# Adjustment of share of Pb replaced by Sn to reach a target Young's modulus in PbTe (rock salt)

The question considered here is the share of Pb replaced by Sn at which PbTe (rock salt) attains a Young's modulus of 72.4 GPa, with a tolerance of 0.5 GPa. Calculations with PBEsol, carried out in VASP, are used to answer it. Calculations are available only at 0, 25, 50, 75 and 100 %.

Initially, a run is made at 25 %. It returns 69.8 GPa. The value is lower than the target. To establish which way to proceed, a second calculation is performed at 75 %, which yields 74.3 GPa. On a linear estimate from the last two points, the target would be met at about 54 %. A run at 50 %, the nearest setting available, gives 72.2 GPa. With this result inside the tolerance, the search is complete after three runs.